# MoB2 (P6/mmm): search over pressure for a target volume per atom

Question for this entry: at which pressure does the volume per atom of MoB2 (P6/mmm) come to 8.679 Å³ (within 0.020 Å³)? I answer it with PBE runs in GPAW 26.7.0. The settings open to me are 0, 4, 8, 12 and 16 GPa, and nothing else.

At 0 GPa the result is 8.800 Å³. The current value is too high, and pressure lowers the volume per atom. That points me to 8 GPa, which came out at 8.581 Å³. The last two runs, joined by a straight line, point to about 4.4 GPa. The closest I can take is 4 GPa, which gives 8.687 Å³. That matches 8.679 Å³ within tolerance. Done.